Here the pressure is varied until the lattice parameter a of C (diamond) comes to 3.5481 Å, allowing 0.0008 Å either way. Each run is a PBEsol calculation in ABINIT. Runs can be set up at 0, 2, 4 and 6 GPa, but not at any setting other than these.

The first calculation is at 2 GPa and yields 3.5534 Å.

So far the result is too high, and because pressure usually shortens the lattice parameters, the search moves to 4 GPa. That run gives 3.5482 Å. That counts as a match for the target, and the search is finished after two runs.